Finding the strain along [100] under uniaxial stress that gives Ge7Sn (Amm2) a desired density

For Ge7Sn (Amm2), we searched for the strain along [100] under uniaxial stress that brings the density to 5.338 g/cm³, allowing a deviation of 0.005 g/cm³, using PBEsol as implemented in GPAW. Runs are available at -2, -1, 0, +1 and +2 % and at no other settings.

Beginning at -2 %, we find 5.393 g/cm³. The value so far is too high. Since stretching a crystal usually lowers its density, the next run moved to -1 %, which gave 5.367 g/cm³. Following a straight line through the two most recent runs, we expect the target around +0.1 %. At 0 %, the nearest available setting, we obtain 5.341 g/cm³. This is close enough to 5.338 g/cm³ to satisfy the tolerance, and the search stops at this point.